The aim is to identify, among 15 crystals that contain yttrium, a crystal whose maximum zone-centre phonon frequency without LO shift is 670.8 cm⁻¹ within 20.0 cm⁻¹. Calculations with PET-MAD-S 1.6 in UPET are performed on one candidate at a time. The table below lists the mean nearest-neighbour distance of every candidate, taken from earlier calculations.

```
candidate  structure  mean nearest-neighbour distance (Å)
Y4N3F3            C2                                2.258
Y4PSe3         Pm-3m                                2.869
YCuTe2         I-42d                                2.704
Y2InN3          Immm                                2.386
Y6ScGaN8        P2/m                                2.356
LaYPt4Sn4       P4mm                                2.780
YInMoSiS8      I-4m2                                2.264
Y5GaN6          Amm2                                2.212
YScAg2H8         I-4                                1.926
Y3Sc2GaN6         Cm                                2.240
LuYAuOs        F-43m                                2.990
YAl2GaN4        Cmmm                                2.120
Y2Ga5N7         R-3m                                2.189
YPt2SnP       P4/nmm                                2.648
YSc2N3        I4/mmm                                2.211
```

For crystals that contain yttrium, the maximum zone-centre phonon frequency without LO shift has been found in most cases to decrease as the mean nearest-neighbour distance increases, which informs the selection of the next candidate.

The initial candidate, Y4PSe3, gives a value of 237.6 cm⁻¹. The value lies below the target. The next candidate is therefore Y2InN3, with a smaller mean nearest-neighbour distance of 2.386 Å, and its calculation yields 511.6 cm⁻¹. According to a straight line through the two most recent results, the target corresponds to a mean nearest-neighbour distance of about 2.105 Å. The candidate closest to this value is YAl2GaN4, with 2.120 Å, and it produces 770.5 cm⁻¹. A linear estimate from the last two results puts the target near a mean nearest-neighbour distance of 2.222 Å. Of the candidates still available, Y5GaN6, at 2.212 Å, is closest, and its calculation yields 665.8 cm⁻¹. Accordingly, this is the crystal sought, and no further candidates need to be examined.